For InSb (rock salt), the share of In replaced by Ga is sought at which the mean nearest-neighbour distance equals 3.0331 Å to within 0.0080 Å. The calculations use SevenNet-0 in SevenNet. Calculations are possible at 0, 25, 50, 75 and 100 % and at no other settings.

Starting at 75 %, the result is 2.9502 Å. Too low. With one run only, the direction is unclear, and a second run at 25 % is made. It yields 3.0346 Å. This value meets the tolerance, and no further runs are needed.